Using PET-OMAD-S in UPET 0.3.1, we calculate the minimum optical phonon frequency of 13 crystals that contain germanium one at a time until one comes to 54 cm⁻¹, within 3 cm⁻¹. For each candidate, the bulk modulus is available from previous calculations and is listed below.

| candidate | bulk modulus (GPa) |
|---|---|
| Ge2SnC (P-6m2) | 87.80 |
| Hf2NbWGe8 (Pmmm) | 136.50 |
| GePbTeSe (R3m) | 40.54 |
| ZrSi5Ge5C (Cm) | 86.30 |
| Si4Ge3Pb2C3 (P3m1) | 90.45 |
| TaVSi2Ge2 (Cm) | 159.01 |
| Ge7C (P3m1) | 75.37 |
| Si5Ge6Sn (Cm) | 70.90 |
| ZnGeSb2 (I-42d) | 49.39 |
| TiTaSi2Ge2 (F222) | 148.26 |
| PdSiGe (P31m) | 109.42 |
| Cd4Si2GeSnN8 (P1) | 155.49 |
| CaLaAg4Ge4 (C2/m) | 78.96 |

To choose the next candidate, we rely on a trend seen in earlier results for crystals that contain germanium: a higher bulk modulus mostly comes with a higher minimum optical phonon frequency. Our first choice is ZrSi5Ge5C. Its minimum optical phonon frequency is 61 cm⁻¹. To bring the result down, we choose CaLaAg4Ge4, whose bulk modulus is lower at 78.96 GPa. The calculation gives 53 cm⁻¹. This crystal meets the target of 54 cm⁻¹ within the tolerance, which ends the search after two runs.